Band gap across crystals that contain cadmium: finding a crystal with a set value

Problem: which of 13 crystals that contain cadmium has a band gap of 1.66 eV, within 0.10 eV? The band gap is calculated for one candidate at a time with LDA in SIESTA.

From earlier calculations we already have the mean nearest-neighbour distance for every candidate:

```
candidate	structure	mean nearest-neighbour distance (Å)
SrCdF4	R-3m	2.329
Al2Cd3O6	R3m	2.003
Zn3Cd3Te5S	Cm	2.578
CdPb3S4	R-3m	2.848
Cd5Se2S3	R3m	2.530
Li2CdSi	Heusler	2.673
Cd5TeSe2S2	R3m	2.571
Cd4SnTe4Se	R3m	2.920
CdHgSeS	P3m1	2.547
CdSn2As2	R-3m	2.777
HfCdO3	C2/m	2.037
ZnCd3Se4	Cm	2.524
MgCd2S3	Pmn2_1	2.467
```

Earlier results for crystals that contain cadmium show that those with a larger mean nearest-neighbour distance mostly have a smaller band gap. This guides the choice of the next candidate. A first calculation on Cd5Se2S3 returns 0.69 eV. To bring the value up, the next candidate has a smaller mean nearest-neighbour distance: SrCdF4 (2.329 Å). It returns 4.13 eV. By a straight line through the two latest results, the target lies near a mean nearest-neighbour distance of 2.473 Å. Trying MgCd2S3 (2.467 Å) gives 1.61 eV. Since this crystal meets the target, the search is complete after three runs.